At which strain along [100] under uniaxial stress does the uniaxial stress of AlCuCl4 (P2/m) reach -0.39 GPa, within 0.06 GPa? This is answered with PET-OMat-S+D3(BJ) calculations in UPET 0.3.1. The accessible settings are limited to -2.4, -1.2, +1.2 and +2.4 %, and no intermediate values can be run.

A first run at +2.4 % yields 0.49 GPa. It is known that more stretching needs more tensile stress. With the current value too high, the search moves to -1.2 %, and the run returns -0.37 GPa. This meets the target of -0.39 GPa within the tolerance, and no further runs are needed after two runs.